### Matching a target defect formation energy within strontium vacancies

One at a time, candidates from 11 strontium vacancies are calculated with PBEsol in VASP, until one shows a defect formation energy of 9.425 eV within 0.200 eV.

The following values of outward shift of the neighbours come from earlier calculations on the candidates.

| candidate | crystal structure | defect | mean outward shift of neighbours (Å) |
|---|---|---|---|
| SrCd2SbP | P3m1 | Sr vacancy, cell of 29 atoms | −0.1 |
| Sr2SbCl | P3m1 | Sr vacancy (6-fold site), cell of 35 atoms | 0.4 |
| SrAg4SbAs | R3m | Sr vacancy, cell of 27 atoms | 0.0 |
| SrTiO3 | cubic perovskite | Sr vacancy, cell of 39 atoms | 0.1 |
| Sr2HfTiO6 | I4/m | Sr vacancy, cell of 29 atoms | 0.1 |
| SrSnO3 | Imma | Sr vacancy, cell of 29 atoms | 0.3 |
| Sr2NiMoO6 | I4/m | Sr vacancy, cell of 39 atoms | 0.1 |
| SrYPb6 | Fm-3m | Sr vacancy, cell of 31 atoms | −0.1 |
| SrAu2O4 | I4_1/a | Sr vacancy, cell of 27 atoms | 0.1 |
| SrZn2Sb2 | P-3m1 | Sr vacancy, cell of 29 atoms | −0.1 |
| SrCuSb | P6_3/mmc | Sr vacancy, cell of 23 atoms | 0.0 |

In earlier results for strontium vacancies, outward shift of the neighbours and defect formation energy have mostly risen together, a larger outward shift of the neighbours going with a higher defect formation energy. This helps decide which candidate to try.

1. First, the Sr vacancy in SrZn2Sb2 is calculated. Its defect formation energy is 3.296 eV.
2. That is too low, so a crystal with a larger outward shift of the neighbours comes next: the Sr vacancy in SrSnO3, whose outward shift of the neighbours is 0.3 Å. It gives 9.287 eV.

Since the value is within the tolerance, this crystal is the answer, and no further crystals need to be checked.